We look for the number of layers that brings the energy above the bulk of MoTeSe (P6_3mc) to 0.687 J/m² (tolerance 0.004 J/m²), calculating with PBE+D3(BJ) in GPAW. Calculations can be done at 1, 2, 3 and 4 layers and at no other setting.

Run one is at 1 layer and yields 0.618 J/m².

Too low on the first run, at the edge of the range. Only one direction is left to search. With 3 layers, the result is 0.684 J/m². That is within the tolerance, so the search stops here.